A search of crystals of three elements for a prescribed volume per atom

This entry searches 13 crystals of three elements for a volume per atom of 20.316 Å³, allowing a deviation of 0.800 Å³. Each candidate is calculated separately with PBE in Quantum ESPRESSO.

The mean atomic mass is already known for each candidate and is listed below:

<table>
<tr><th>candidate</th><th>mean atomic mass (u)</th></tr>
<tr><td>AlSbO4 (P3_121)</td><td>35.5</td></tr>
<tr><td>MnAgAs (P4/nmm)</td><td>79.2</td></tr>
<tr><td>YScCu2 (Heusler)</td><td>65.2</td></tr>
<tr><td>CsPbCl3 (cubic perovskite)</td><td>89.3</td></tr>
<tr><td>CoRu2Mo (P-6m2)</td><td>89.3</td></tr>
<tr><td>Ti2SiN (R-3m)</td><td>34.5</td></tr>
<tr><td>PbClF (P4/nmm)</td><td>87.2</td></tr>
<tr><td>LiAuS2 (P1)</td><td>67.0</td></tr>
<tr><td>RuGeO4 (Cmmm)</td><td>39.6</td></tr>
<tr><td>SiSn2Pb (P3m1)</td><td>118.2</td></tr>
<tr><td>BaHgO2 (R-3m)</td><td>92.5</td></tr>
<tr><td>HfTi2Si2 (I4/mmm)</td><td>66.1</td></tr>
<tr><td>Fe2CoPd (P4/mmm)</td><td>69.3</td></tr>
</table>

Earlier results for crystals of three elements show that those with a higher mean atomic mass mostly have a larger volume per atom. This guides the choice of candidates. Starting with RuGeO4, one obtains a volume per atom of 10.358 Å³. Since the value is too low, Fe2CoPd is calculated next, its mean atomic mass (69.3 u) being higher. The result is 12.701 Å³. The value lies below the target. The search therefore turns to CsPbCl3, whose mean atomic mass of 89.3 u is higher, and obtains 37.537 Å³. A straight line through the preceding two results points to a mean atomic mass of about 75.4 u. The candidate nearest this value is MnAgAs (79.2 u), for which 17.480 Å³ is obtained. On a linear estimate from the two most recent results, the target corresponds to a mean atomic mass near 80.6 u. The closest remaining candidate is PbClF, at 87.2 u. Its result is 21.072 Å³. The search thus ends with this crystal, whose value matches the target of 20.316 Å³ within the tolerance.